This entry searches 11 crystals that contain scandium for a maximum zone-centre phonon frequency without LO shift of 559.8 cm⁻¹, within 20.0 cm⁻¹. Each candidate is calculated in turn with PET-OMat-S in UPET.

Earlier calculations provide these values of the bulk modulus:

```
candidate            bulk modulus (GPa)
ScAlP2 (P3m1)                     67.11
GdScSi2 (Amm2)                    87.55
ScPd3 (Cu3Au type)               141.08
CaScTlN2 (R3m)                    80.31
Sc4AlGa3N8 (P3m1)                149.23
Sc3Al3Ga2Ni (P-62m)               92.92
ScNbInC (P-6m2)                  106.91
LuSc4N5 (I4/m)                   187.94
ScAlAs2 (P3m1)                    57.45
ScTaC2 (R-3m)                    230.85
Sc7AlN8 (P2/m)                   196.91
```

Among crystals that contain scandium, those with a higher bulk modulus mostly have a higher maximum zone-centre phonon frequency without LO shift. The search uses this as a guide.

ScTaC2 is calculated first. It gives 706.3 cm⁻¹.

This is too high. A crystal with a lower bulk modulus is next: Sc7AlN8, with 196.91 GPa. It gives 672.6 cm⁻¹.

A linear estimate from the last two results gives a bulk modulus of about 83.31 GPa. The closest remaining candidate is CaScTlN2, at 80.31 GPa. The result is 532.8 cm⁻¹.

A straight line through the last two results puts the target at a bulk modulus of about 102.83 GPa. Of the candidates left, ScNbInC comes nearest, with 106.91 GPa. It gives 562.5 cm⁻¹.

This crystal is the one sought. The search ends.